We want to find the biaxial strain in the (100) plane at which Th3Si2 (P4/mbm) has a volume per atom of 25.092 Å³, give or take 0.050 Å³. To get there, we run SevenNet-l3i5 in SevenNet. We can only run it at -2, -1, 0, +1 and +2 %, so those are the settings to pick from.

The first run, at 0 %, gives 25.627 Å³. So far the result is too high. The physics helps here: stretching a crystal usually gives it more volume. Following that, we pick -2 %, which comes out at 25.091 Å³. So we're within the tolerance, and that ends the search.